Which of 17 single layers has an effective hole mass of 1.06 mₑ, within 0.07 mₑ? The effective hole mass is calculated with PBE in GPAW 26.7.0, one candidate at a time. The table below lists the minimum direct gap of every candidate, taken from earlier calculations.

```
candidate,minimum direct gap (eV)
W2Se3O,1.85
InBiTe2Se,0.89
Ga3P2N,0.82
PtSnS4,1.72
Sn3Se4S2,0.87
SiSeS,1.40
ZrSn2SeS5,1.01
ZrTiSnS6,0.93
MgCdBr4,3.44
GeBi2Te3Se,0.88
SnI2,2.43
PbCl2,3.64
AuCl,2.24
GePb3Se4,0.94
HfSe2,1.49
Zr2TiSe2S4,0.47
YInSe2Cl2,2.46
```

For single layers, earlier results show that minimum direct gap and effective hole mass mostly rise together: a larger minimum direct gap usually means a larger effective hole mass. The choice follows from this.

The search starts with PbCl2, which gives 1.93 mₑ. Too high. A smaller minimum direct gap should help, so the next candidate is SnI2, with a minimum direct gap of 2.43 eV. It gives 1.02 mₑ. Since this result lies within the tolerance, this crystal is the one sought.